Runs with PBEsol in VASP determine at which strain along [110] under uniaxial stress the volume per atom of LaAlO3 (cubic perovskite) comes to 10.784 Å³, within 0.009 Å³. Calculations are available only at 0, +1, +2 and +3 %.

A first run at 0 % gives 10.726 Å³.

Because stretching a crystal usually gives it more volume, a value that is too low points to the next setting, +2 %. It gives 10.850 Å³.

A straight line through the two latest results meets the target near +0.9 %, so +1 % is run next. It gives 10.787 Å³.

With the target of 10.784 Å³ met within tolerance, no further run is needed. The search took three runs.